Worked solution: a target ionisation energy among films that contain oxygen

I search 9 films that contain oxygen for an ionisation energy of 6.6 eV, allowing 0.1 eV. One candidate at a time, I compute the ionisation energy with PBE in VASP. Earlier calculations give the mean nearest-neighbour distance of each candidate, as listed below.

```
candidate       crystal structure                     film  mean nearest-neighbour distance (Å)
CuBiSeO(100)               P4/nmm                    7.9 Å                                2.290
MgZn2O3(010)                 Imm2                   19.6 Å                                1.969
ZnCdO2(11-20)                P3m1                    5.2 Å                                1.985
SnSiO4(001)                  P2_1                    9.4 Å                                1.702
GeO2(001)                  rutile                    5.8 Å                                1.819
Y2SO2(11-20)                P-3m1                    7.6 Å                                2.296
Zr5Se2O8(001)                   –  14 Å, Se at the surface                                2.149
MgZn3O4(11-20)               P3m1                    4.9 Å                                1.922
MgO(10-10)               wurtzite                   11.5 Å                                1.945
```

I choose using a trend from earlier results for films that contain oxygen: where the mean nearest-neighbour distance is larger, the ionisation energy is mostly lower.

1. For SnSiO4(001), my first candidate, I obtain 8.2 eV.
2. Too high. I move to a larger mean nearest-neighbour distance and choose MgO(10-10) (1.945 Å), which gives 5.4 eV.
3. I draw a straight line through the last two results. It meets the target at a mean nearest-neighbour distance near 1.841 Å, so I take GeO2(001), with 1.819 Å, and get 8.1 eV.
4. A linear estimate from the last two results gives a mean nearest-neighbour distance of about 1.889 Å. The closest remaining candidate is MgZn3O4(11-20) (1.922 Å), which yields 5.8 eV.

Result of the search: none. With the rule I applied and the values obtained in four runs, the wanted mean nearest-neighbour distance should be between 1.819 Å and 1.922 Å. I checked the untried candidates, and none of them has a mean nearest-neighbour distance in that range. The nearest of the computed results belongs to MgZn3O4(11-20), at 5.8 eV.